Among 13 crystals that contain mercury, I wanted to find one with a band gap of 1.2 eV, allowing 0.1 eV. Rather than calculating all of them, I computed the band gap with r2SCAN in VASP 6.6.1 for one candidate after another. The table below gives the mean atomic mass of every candidate, which was known before the search began.

<table>
<tr><th>candidate</th><th>structure</th><th>mean atomic mass (u)</th></tr>
<tr><td>HgNO3</td><td>R3m</td><td>53</td></tr>
<tr><td>CdHgSeS</td><td>P222_1</td><td>106</td></tr>
<tr><td>Zn3HgSe4</td><td>Cm</td><td>89</td></tr>
<tr><td>CdHgS2</td><td>Cm</td><td>94</td></tr>
<tr><td>Ni3HgC</td><td>Pm-3m</td><td>78</td></tr>
<tr><td>Zn3CdHgS5</td><td>R3m</td><td>67</td></tr>
<tr><td>Zn3Hg2Se4S</td><td>R3m</td><td>95</td></tr>
<tr><td>CaHgSO</td><td>P6_3mc</td><td>72</td></tr>
<tr><td>Cd2HgC3N6</td><td>C2/m</td><td>45</td></tr>
<tr><td>AgHgSbS3</td><td>Cc</td><td>88</td></tr>
<tr><td>Hg2Ir</td><td>P4/mmm</td><td>198</td></tr>
<tr><td>SrHg2</td><td>P6/mmm</td><td>163</td></tr>
<tr><td>Na2HgO2</td><td>I4/mmm</td><td>56</td></tr>
</table>

To choose among the candidates, I rely on a trend seen in earlier results for crystals that contain mercury: where the mean atomic mass is higher, the band gap is mostly smaller.

1. The first candidate is Cd2HgC3N6, with a band gap of 1.6 eV.
2. Since the value exceeds the target, the next candidate should have a higher mean atomic mass. I chose CaHgSO (72 u) and obtained 1.2 eV.

The search is over: this is the crystal that meets the target of 1.2 eV.